**Targeting a given volume per atom within crystals of space group Fm-3m that contain magnesium**

Which of 11 crystals of space group Fm-3m that contain magnesium has a volume per atom of 27.0 Å³ within 0.7 Å³? To answer this, the volume per atom was calculated candidate by candidate using LDA in VASP 6.6.1.

The mean atomic mass of each candidate, known beforehand, is listed below.

| candidate | mean atomic mass (u) |
|---|---|
| Sr3Mg | 71.79 |
| MgSc3 | 39.79 |
| YMg3 | 40.46 |
| La3Mg | 110.26 |
| Li3Mg | 11.28 |
| MgZrF6 | 28.69 |
| Mg2RuH6 | 17.30 |
| Y3Mg | 72.76 |
| Ca3Mg | 36.13 |
| CaMg3 | 28.25 |
| MgCd3 | 90.38 |

For crystals of space group Fm-3m that contain magnesium, earlier results indicate that the volume per atom tends to be larger when the mean atomic mass is higher. This was used to select the next candidate.

1. The first candidate is Li3Mg, with a volume per atom of 18.8 Å³.
2. The result is too low. The next candidate, YMg3, has a higher mean atomic mass (40.46 u) and gives 22.7 Å³.
3. Connecting the last two results by a straight line gives a mean atomic mass of about 72.63 u for the target. The next candidate, Y3Mg (72.76 u), gives 27.3 Å³.

This crystal is the one sought, and the search ends after three runs.